## Selecting one of the crystals that contain nickel by its transverse speed of sound

This memo covers a search through 10 crystals that contain nickel for a transverse speed of sound of 2.95 km/s, with a tolerance of 0.05 km/s. I run SevenNet-l3i5 calculations in SevenNet on one candidate at a time.

The candidates and their volumes per atom, taken from earlier calculations, are listed below.

```
candidate,structure,volume per atom (Å³)
Ni2Pt3Ir5,Cm,14.325
FeNi2Pt,Pmmm,12.352
NiF2,P4_2/mnm,11.495
CoNiPt6,P4/mmm,14.650
CoNi2Pd,P2/m,12.171
CoNiW2Si2,R-3m,14.638
Zn2CdNiO4,Cm,13.421
Fe4Ni3,I4mm,11.384
AlNiRu2,Heusler,12.976
Ni2Cu3,C2/m,11.309
```

Earlier results for crystals that contain nickel show that those with a larger volume per atom mostly have a lower transverse speed of sound. This relation guides the choice among the candidates.

Starting with CoNiPt6, I obtain a transverse speed of sound of 2.08 km/s.

The value lies below the target, which points to a smaller volume per atom. The next candidate is CoNi2Pd, with 12.171 Å³, and it yields 2.81 km/s.

A linear estimate from the last two results points to a volume per atom near 11.696 Å³. The closest remaining crystal is NiF2, at 11.495 Å³, which gives 2.93 km/s.

The result meets the target value 2.95 km/s, so this is the crystal I was looking for.